Which pressure brings the Young's modulus of Mg2Si (antifluorite) to 133.80 GPa, give or take 1.00 GPa? Runs with PBEsol in VASP 6.6.1 settle it. The available runs cover 0, 2, 4 and 6 GPa and nothing in between.

The first run, at 2 GPa, gives 119.20 GPa. The value is below the target. One point gives no direction, so we try 4 GPa next and get 127.14 GPa.

A straight line through the last two runs reaches the target at about 5.7 GPa. The nearest available setting is 6 GPa, which gives 134.36 GPa. This result falls inside the tolerance, and the search stops here.